One candidate at a time, PET-OMat-S calculations in UPET are used to find which of 10 crystals of space group P3m1 reaches a minimum optical phonon frequency of 36.98 cm⁻¹, to within 5.00 cm⁻¹. The bulk modulus of each candidate, taken from earlier calculations, is listed below.

| candidate | bulk modulus (GPa) |
|---|---|
| Mg2ZnTe2S | 39 |
| Ti3Ta3Si2C4 | 210 |
| Y3Al2GaN6 | 126 |
| TiWN | 237 |
| Mn2CdHgS4 | 56 |
| ZrWSi | 143 |
| In2Pd2Bi | 76 |
| Mg2Hg2SeS3 | 50 |
| YScAlN3 | 186 |
| TiTa3Co8 | 203 |

Earlier results for crystals of space group P3m1 show that those with a higher bulk modulus mostly have a higher minimum optical phonon frequency. This trend, which holds for crystals of space group P3m1, was used to guide the choice.

ZrWSi is calculated first: 132.70 cm⁻¹.

This is too high, so a crystal with a lower bulk modulus is taken next: Mg2ZnTe2S, with 39 GPa. It gives 32.83 cm⁻¹.

With this result the search ends, since this crystal is the one being looked for.